Searching crystals of space group P-3m1 for a chosen band gap

We want to find, among 11 crystals of space group P-3m1, a crystal whose band gap is 1.743 eV, allowing 0.200 eV. The band gap is calculated for one candidate after another with GLLB-SC in GPAW. The crystal structures were relaxed beforehand with r2SCAN. For every candidate we already have the mean atomic mass, and the table gives it.

```
candidate  mean atomic mass (u)
Mg2ZnO3                   27.00
BaCd2P2                   84.82
Hf2CN4                    60.72
CaCd2As2                  82.95
CaMg2Bi2                 101.33
CaMg2Sb2                  66.44
Nb2SnO6                   44.50
SrCa2N2                   39.16
CaMg2As2                  47.71
ScAl2GaO6                 26.46
Mg3Sb2                    63.29
```

For crystals of space group P-3m1, earlier results suggest that where the mean atomic mass is higher, the band gap is mostly smaller. That points us toward the next candidate.

First we calculate Mg2ZnO3 and obtain 5.652 eV.

That is too high, so we turn to a crystal with a higher mean atomic mass: CaCd2As2, whose mean atomic mass is 82.95 u. It gives 0.842 eV.

From a linear estimate based on the last two results, the target lies at a mean atomic mass of about 72.47 u. The nearest remaining candidate, CaMg2Sb2 with 66.44 u, gives 1.877 eV.

With this crystal the target of 1.743 eV is met, and the search ends after three runs.